### Search among crystals of three elements for a given longitudinal speed of sound

Problem: which of 9 crystals of three elements has a longitudinal speed of sound of 6.1 km/s, within 0.1 km/s? The longitudinal speed of sound is calculated with PBE in VASP, one candidate at a time.

From earlier calculations, the volume per atom of every candidate is known. The values are:

| candidate | volume per atom (Å³) |
|---|---|
| Rb2TeBr6 (Fm-3m) | 37.9 |
| Cs2MoCl6 (Fm-3m) | 32.9 |
| Na2CdGe (F-43m) | 22.2 |
| Li3AgO3 (P4_2/mnm) | 10.9 |
| GaH2F (P4/mmm) | 11.8 |
| Cs4IBr3 (Im-3m) | 44.8 |
| CdHg3Se4 (P-43m) | 30.6 |
| CaGa2P2 (P6_3/mmc) | 21.4 |
| GaTlTe2 (I4/mcm) | 32.3 |

Among crystals of three elements, a larger volume per atom has mostly gone with a lower longitudinal speed of sound in earlier results. The search uses this as a guide.

First candidate: Rb2TeBr6, with 2.0 km/s. Since the value is below the target, we move to a smaller volume per atom and take GaH2F, whose volume per atom is 11.8 Å³. The result is 6.1 km/s. GaH2F meets the target with 6.1 km/s, after two runs.